# The strain along [1-100] under uniaxial stress at which Ga2AsN (R3m) reaches a set volume per atom

The volume per atom of Ga2AsN (R3m) depends on the strain along [1-100] under uniaxial stress. The aim is a value of 17.373 Å³, within 0.009 Å³. The runs use PBE in VASP. Calculations are available only at -0.75, 0, +0.75 and +1.5 %.

The first run is at 0 %. It gives 17.433 Å³.

A result that is too high calls for a change of setting. The change is chosen because stretching a crystal usually gives it more volume. −0.75 % is taken next. It yields 17.372 Å³.

This is within the tolerance. The search ends here.

An exact value of 17.373 Å³ corresponds to about −0.738 %, by interpolation between the runs.